For NiSi3P4 (I-42m), the strain along [110] under uniaxial stress giving a mean nearest-neighbour distance of 2.1770 Å within 0.0005 Å is located by calculations with LDA in CP2K 2026.2. Calculations are available only at the following settings: 0, +1.5, +3 and +4.5 %.

The search starts at 0 %, with a result of 2.1708 Å. It is known that stretching a crystal usually moves its atoms apart. As the value was too low, the search moved to +3 %, and the result was 2.1768 Å. This meets the target within the tolerance. In total, two runs were needed.